# A crystal with a target basal-plane lattice thermal conductivity at 300 K from a set of crystals that contain aluminium

Which of 10 crystals that contain aluminium has a basal-plane lattice thermal conductivity at 300 K of 48.92 W/(m K) within 3.00 W/(m K) is determined by PET-OMAD-S calculations in UPET, one candidate at a time. Known values of the mean atomic mass for the candidates:

```
candidate           mean atomic mass (u)
AlIn3P4 (P3m1)                      61.9
AlGa2In2Sb5 (R3m)                  100.5
AlGa3P4 (I-42m)                     45.0
Al2GaAs3 (P3m1)                     58.1
InAlSb2 (P3m1)                      96.3
Al4C3 (R-3m)                        20.6
InAlSb2 (P-4m2)                     96.3
Al2Ga3InN6 (P-4m2)                  38.5
Al2InAsP2 (I-4m2)                   50.9
InAlN2 (P3m1)                       42.5
```

In crystals that contain aluminium, earlier results link a higher mean atomic mass mostly to a lower basal-plane lattice thermal conductivity at 300 K. This trend guides which candidate comes next.

The search begins with Al2Ga3InN6, at 75.55 W/(m K).

The result is too high. Next is AlIn3P4, whose mean atomic mass is higher (61.9 u), giving 33.12 W/(m K).

By a straight line through the two latest results, the target lies near a mean atomic mass of 53.2 u. Al2InAsP2, at 50.9 u, is nearest and gives 27.14 W/(m K).

The result for Al2InAsP2 moved away from the target, against the rule of thumb, so the mean atomic mass does not decide alone. The search continues. Since the value falls short of the target, InAlN2 follows, with a lower mean atomic mass (42.5 u) and a result of 87.02 W/(m K).

A linear estimate from the last two results gives a mean atomic mass of about 47.8 u. The closest remaining candidate, AlGa3P4 at 45.0 u, yields 50.77 W/(m K).

With the target of 48.92 W/(m K) met within tolerance, this crystal ends the search. In total, five runs were made.